The aim is to find, among 15 crystals that contain palladium, a crystal whose bulk modulus is 91.7 GPa to within 5.0 GPa. Candidates were calculated one after another using PBE in CP2K 2026.2.

Earlier calculations provide the volume per atom for every candidate, as given in the following table.

```
candidate     structure  volume per atom (Å³)
La2PdPtBi2          R3m                  28.5
Sc2PdPtBi2          R3m                  23.4
CaPd2       cubic Laves                  19.6
ScPd3        Cu3Au type                  16.2
Pd8PI               P-4                  16.9
CoPd2Si6         I4/mmm                  15.0
CsKPdBr4           Pmmm                  40.5
Ti3Pd        Cu3Au type                  16.5
InPd          CsCl type                  18.3
Cu3Pd        Cu3Au type                  13.0
ScPd          CsCl type                  18.2
NiPdGe2          Pmn2_1                  15.5
LiIn2Pd         Heusler                  18.5
PdIrSi2            Pmm2                  14.1
PdRu             P4/mmm                  14.6
```

In earlier results for crystals that contain palladium, crystals with a larger volume per atom have mostly shown a lower bulk modulus. This observation is used to choose among the candidates.

Starting with PdIrSi2, the result is 191.3 GPa. The next candidate is La2PdPtBi2, selected for its larger volume per atom of 28.5 Å³, since the previous value was too high. Its result is 73.2 GPa. The last two results define a straight line. It reaches the target at a volume per atom of about 26.2 Å³. Among those left, Sc2PdPtBi2 is closest, at 23.4 Å³, and gives 92.1 GPa. This crystal meets the target within the tolerance and is the one sought.